In this example we have 10 crystals that contain molybdenum and want to find one whose shear modulus is 37 GPa, within 6 GPa. The shear modulus is calculated for one candidate at a time, using PET-OMat-S in UPET 0.3.1.

Earlier calculations have already provided the formation energy for every candidate, as shown in the table below.

| candidate | formation energy (eV/atom) |
|---|---|
| Ti5MoC6 (C2/m) | -0.78 |
| Nb2Mo2Se5S (Pm) | -0.67 |
| NbMo5N6 (C2/m) | -0.56 |
| NbMo2 (cubic Laves) | 0.12 |
| Ta3CrMo2N6 (C2/m) | -0.74 |
| TaCo3Ni3Mo (Pm) | -0.18 |
| NiMoP2 (P-3m1) | -0.53 |
| TaNbMo2P4 (Pmm2) | -0.79 |
| W4Mo3N7 (P3m1) | -0.30 |
| TiRu2Mo (P4/mmm) | -0.27 |

A helpful pattern comes from earlier results for crystals that contain molybdenum: when the formation energy is higher, the shear modulus is mostly lower. We use this to decide where to look.

For NbMo5N6, the first candidate, the result is 205 GPa. Since the result is too high, the next candidate should have a higher formation energy. NbMo2, at 0.12 eV/atom, gives 34 GPa. This crystal therefore meets the target of 37 GPa within the tolerance, and the search stops after two runs.